This part of the data set records a search for the pressure that brings the mean nearest-neighbour distance of PbTe (rock salt) to 3.2066 Å, to within 0.0020 Å, using calculations with PBEsol in Quantum ESPRESSO. Calculations in this data set can be run only at 0, 0.5, 1 and 2 GPa, and no intermediate settings are available.

A first calculation at 0 GPa returns 3.2174 Å.

The result up to here was too high. Given that pressure usually brings the atoms closer together, the appropriate next setting was 0.5 GPa, and it gave 3.2058 Å.

As this lies within the tolerance of the target, the search ended at this point.